**CdHgSeS (R3m): finding the strain along [0001] under uniaxial stress that gives a chosen mean nearest-neighbour distance**

The question is which strain along [0001] under uniaxial stress gives CdHgSeS (R3m) a mean nearest-neighbour distance of 2.5530 Å, to within 0.0005 Å. I answered it with LDA calculations in CP2K. Runs are only available at 0, +0.8, +1.6 and +2.4 %.

The first run, at 0 %, gives 2.5420 Å. So far the result is too low. Because stretching a crystal usually moves its atoms apart, the setting moves to +0.8 %, which gives 2.5454 Å.

Drawing a straight line through the last two results gives about +2.59 %. At +2.4 %, the closest setting, the result is 2.5528 Å. Close enough to 2.5530 Å, so that ends the search after three runs.